# Exercise: tuning the volume per atom of SiGe (wurtzite) through the biaxial strain in the (0001) plane

We want the biaxial strain in the (0001) plane at which SiGe (wurtzite) has a volume per atom of 20.75 Å³. A deviation of up to 0.04 Å³ is acceptable. The calculations use Tersoff in LAMMPS 22 Jul 2025. The calculations are limited to the settings -2.4, -1.6, -0.8 and 0 %.

We begin at 0 %. The result is 21.27 Å³. Physics helps here: stretching a crystal usually gives it more volume. The current value is too high. So we move to −0.8 %. Its result is 21.01 Å³.

We draw a straight line through the last two results. It meets the target near −1.60 %. We run at −1.6 %, the closest setting, and get 20.75 Å³. This is within the tolerance. The search ends here.

Here are all the runs in a single table. The rows follow the sequence of the work.

```
strain (%)  volume per atom (Å³)
0                          21.27
−0.8                       21.01
−1.6                       20.75
```